# Search for the strain along [001] under uniaxial stress at which NbMo3Se8 (Pmm2) reaches a target density

The strain along [001] under uniaxial stress at which the density of NbMo3Se8 (Pmm2) equals 7.17 g/cm³ within 0.01 g/cm³ is sought. Calculations are carried out with PBE+D3(BJ) in GPAW. No setting other than -3, -1.5, 0, +1.5 and +3 % can be used in a run.

The search is started at 0 %, where 7.04 g/cm³ is found.

The next setting is -1.5 %, since the value so far is too low and stretching a crystal usually lowers its density. The run with -1.5 % returns 7.10 g/cm³.

A straight line through the last two runs reaches the target at about -3.3 %. The nearest available setting, -3 %, is used next and gives 7.16 g/cm³.

This is within the tolerance around the target of 7.17 g/cm³, and the search is ended after three runs.

A complete record of the runs is given in the following table, ordered as they were performed.

```
strain (%),density (g/cm³)
0,7.04
-1.5,7.10
-3,7.16
```